# Finding the share of In replaced by Al that gives GaIn2As3 (Cc) a chosen lattice parameter c

The aim is to find the share of In replaced by Al that brings the lattice parameter c of GaIn2As3 (Cc) to 6.9553 Å within 0.0200 Å. We calculate this with PBEsol in VASP. We compute this quantity only at 0, 25, 50, 75 and 100 %.

We start at 75 % and obtain 7.0300 Å.

Being too high, this result needs a second run to indicate the direction. At 25 %, we obtain 7.1906 Å.

From a linear estimate, the target lies at about 98 %. The nearest setting we can use is 100 %, and it yields 6.9510 Å.

This result lies within the tolerance, and the search ends.